Matching a set minimum direct gap within a group of crystals of three elements

We search 14 crystals of three elements for a minimum direct gap of 2.5 eV, within 0.1 eV. Each candidate needs its own calculation. These use HSE06 in VASP 6.6.1. Before these calculations, all structures were relaxed with r2SCAN+D3(BJ). For all candidates, the mean atomic mass is known in advance. It is listed below.

| candidate | structure | mean atomic mass (u) |
|---|---|---|
| B2PN | P-6m2 | 16.65 |
| GePbBr6 | P312 | 94.91 |
| ZnHgSe2 | P-4m2 | 105.98 |
| Hf3TiS8 | P2/m | 69.98 |
| BiSbTe3 | R3m | 142.71 |
| Ga4Se3S | P3m1 | 68.48 |
| In2SeS | Pm | 85.17 |
| ScSbSe3 | R3m | 80.73 |
| ZrHfS4 | P3m1 | 66.33 |
| Sb4Se3S3 | P2_1/m | 82.01 |
| Al3B5N8 | Amm2 | 15.44 |
| In4Se3S | P3m1 | 91.03 |
| Al4Se3S | P3m1 | 47.11 |
| Sn3Se4S2 | P3m1 | 81.79 |

Earlier results for crystals of three elements show a trend. Those with a higher mean atomic mass mostly have a smaller minimum direct gap. We use this to choose the next candidate.

1. The first calculation is for Al3B5N8. It gives 4.1 eV.
2. This is too high. So we pick a crystal with a higher mean atomic mass: Hf3TiS8, with 69.98 u. It gives 1.6 eV.
3. By a straight line through the last two results, we need a mean atomic mass of about 50.35 u. Al4Se3S has 47.11 u, the nearest value left. Its result is 3.0 eV.
4. The last two results give a linear estimate. The target should lie at a mean atomic mass of about 55.28 u. Among those left, ZrHfS4 is closest at 66.33 u. It yields 2.5 eV.

This is the crystal we were looking for. The search stops here.